Among 8 crystals of space group R3m, which one has a band gap of 2.109 eV to within 0.050 eV? We calculate the band gap with B3LYP in VASP, taking one candidate at a time. The crystal structures used here had been relaxed beforehand with PBE+D3(BJ). For every candidate we already know the mean atomic mass, as given in the following table.

| candidate | mean atomic mass (u) |
|---|---|
| BiSb3Te3Se3 | 119.40 |
| In2TeSe | 109.05 |
| ScBiTeSe2 | 107.90 |
| CuHClF | 29.75 |
| ScInTeSe2 | 89.06 |
| ScAsTeSe2 | 81.08 |
| ScSbTeSe2 | 90.45 |
| InSe | 96.90 |

For crystals of space group R3m, earlier results indicate that the band gap is mostly smaller where the mean atomic mass is higher. The choice of candidates follows this trend.

The search opens with BiSb3Te3Se3, which gives 0.945 eV. Since the value is too low, we choose ScAsTeSe2, which has a lower mean atomic mass of 81.08 u. The calculation yields 0.996 eV. We are below the target, so a crystal with a lower mean atomic mass comes next. For CuHClF, with 29.75 u, the value is 3.172 eV. The search ends here without a match. Taken together, the results so far and the rule that guided the search place the wanted crystal at a mean atomic mass between 29.75 u and 81.08 u. However, none of the candidates still untried falls in that interval. The nearest result came from CuHClF, with 3.172 eV.